# A prescribed minimum direct gap for AlH3 (R-3c) and the pressure required to reach it

The following question is considered: at which pressure is a minimum direct gap of 3.051 eV obtained for AlH3 (R-3c), within 0.040 eV? It is answered by calculations with WC in FLEUR. The structures used here had previously been relaxed with PBEsol. The settings open to calculation are restricted to 0, 5, 10, 15 and 20 GPa.

The starting point is 0 GPa, for which 2.571 eV is found. The first run was made at the outermost setting available, and the value it gave lies below the target. Only settings on one side therefore remain, and the next run is made at 10 GPa, which gives 3.299 eV.

From a straight line through the two most recent results, the target is expected at about 6.6 GPa. At 5 GPa, the closest setting available, 3.058 eV is obtained. The tolerance is thereby met, and no further runs are needed.